PET-OMat-S calculations in UPET 0.3.1, done one candidate at a time, are used to find which of 11 crystals of space group I4_1/amd has a maximum zone-centre phonon frequency without LO shift within 20.00 cm⁻¹ of 364.16 cm⁻¹.

The table below gives the volume per atom for each candidate, taken from earlier calculations.

| candidate | volume per atom (Å³) |
|---|---|
| LuAlN2 | 11.2 |
| LuVO4 | 13.1 |
| CaHfN2 | 13.0 |
| YGaN2 | 12.7 |
| NaGdO2 | 14.5 |
| TaVC2 | 10.3 |
| CuRhO2 | 10.8 |
| Na2NiCl4 | 23.9 |
| NiPd | 13.2 |
| MgHfN2 | 11.3 |
| Mo2P | 15.7 |

The choice is guided by earlier results for crystals of space group I4_1/amd, in which a larger volume per atom mostly goes with a lower maximum zone-centre phonon frequency without LO shift.

The first candidate is CuRhO2, and its maximum zone-centre phonon frequency without LO shift comes out as 469.16 cm⁻¹.

This is too high, so we move to a crystal with a larger volume per atom: CaHfN2, with 13.0 Å³. It gives 533.31 cm⁻¹.

CaHfN2 does not follow the rule of thumb, since its result lies further from the target. So the volume per atom is not all that counts, and the search continues. Because the last result is too high, the next choice is Mo2P, a crystal with a larger volume per atom (15.7 Å³). It gives 364.29 cm⁻¹.

This matches the target of 364.16 cm⁻¹ within the tolerance, so this crystal is the one we were looking for, found after three runs.